Solution: choosing the pressure that gives CrReO6 (P4/mmm) its wanted lattice parameter a

Using PET-MAD-S 1.6 in UPET 0.3.1, runs at several settings of pressure are made until the lattice parameter a of CrReO6 (P4/mmm) lies within 0.002 Å of 3.654 Å. At settings other than 0, 2.5, 5 and 10 GPa, no runs are possible.

To begin, 10 GPa is tried, giving 3.630 Å.

Known from physics: pressure usually shortens the lattice parameters. With the current value too low, the search moves to 5 GPa and obtains 3.653 Å.

The search therefore ends here, after two runs, with a result close enough to 3.654 Å.